At which share of Li replaced by Zr does the lattice parameter a of LiMg7 (P-6m2) come to 6.3435 Å? The answer is found by calculations with MACE-MPA-0 in MACE. A deviation of up to 0.0010 Å is accepted. Calculations are restricted to the settings 0, 11.11, 16.67 and 25 %.

The starting setting is 11.11 %. The calculated value there is 6.3537 Å. Since the value is too high, the setting has to change. Which way to change it is unknown after one run. The run at 0 % gives 6.3435 Å. The result is close enough to the target. The search finishes after two runs.